Si3GeO8 (P2/m): the biaxial strain in the (001) plane required for a given density

Calculations with PBE in VASP were used to find the biaxial strain in the (001) plane at which Si3GeO8 (P2/m) has a density of 4.714 g/cm³, within 0.008 g/cm³. Runs can only be carried out at the following settings: -1, 0, +1 and +2 %.

First, a run at 0 % was made, giving 4.663 g/cm³.

The run so far gave a value that is too low, and stretching a crystal usually lowers its density. This points towards -1 %, which was run next and gave 4.713 g/cm³.

The target of 4.714 g/cm³ is met within the tolerance, so no further runs were needed.